We determine the strain along [001] under uniaxial stress at which Mn2ZnNi4Ge (C2/m) has a density of 8.654 g/cm³. The tolerance is 0.005 g/cm³. Calculations use PBEsol as implemented in VASP. Calculations are available only at -2.4, -1.2, 0, +1.2 and +2.4 %.

The initial setting is 0 %. It yields 8.681 g/cm³. The current result is too high. It is known that stretching a crystal usually lowers its density. This points to +1.2 %, which yields 8.656 g/cm³. With this result inside the tolerance, the search stops.